Tuning the lattice parameter a of AlGa2N3 (Imm2) by varying the share of Ga replaced by Sn

Runs with MACE-MPA-0 in MACE 0.3.16 were used to locate the share of Ga replaced by Sn at which the lattice parameter a of AlGa2N3 (Imm2) equals 3.1750 Å to within 0.0030 Å. Runs are restricted to the following settings: 0, 5.56, 10 and 25 %.

The first run, at 10 %, gives 3.2036 Å. The result lies above the target, so a second point is needed to find the direction. At 5.56 % the value is 3.1908 Å.

The straight line through the two most recent points crosses the target at about 0.1 %. Running at 0 %, the nearest option, gives 3.1745 Å. This is close enough to 3.1750 Å, and the search ends after three runs.